Finding a crystal with a given minimum direct gap among crystals that contain magnesium

The question was which of 11 crystals that contain magnesium had a minimum direct gap of 2.825 eV, within 0.090 eV. We calculated the minimum direct gap one candidate at a time, with TPSS in VASP 6.6.1. Before any of this, the crystal structures had been relaxed with PBE.

What we knew going in was the mean atomic mass of each candidate, shown below.

| candidate | mean atomic mass (u) |
|---|---|
| MgGeN2 (Pna2_1) | 31.2 |
| Mg2TiGeO6 (R3) | 26.5 |
| MgGeO3 (C2/c) | 29.0 |
| MgSnO3 (R-3) | 38.2 |
| MgCdW2O8 (P2) | 52.7 |
| Mg2PCl (P3m1) | 28.8 |
| MgSiO3 (R-3) | 20.1 |
| MgSiN2 (I-42d) | 20.1 |
| MgZnSeS (Pmm2) | 50.2 |
| Mg4ZrN4 (P-43m) | 27.2 |
| MgSiN2 (Pna2_1) | 20.1 |

We relied on a trend from earlier results for crystals that contain magnesium: a higher mean atomic mass mostly came with a smaller minimum direct gap.

The search began with MgZnSeS, at 2.183 eV. To bring the value up, the next pick had a lower mean atomic mass. It was MgSnO3, whose mean atomic mass was 38.2 u, and the result was 2.869 eV. This was the crystal we wanted, so we stopped there.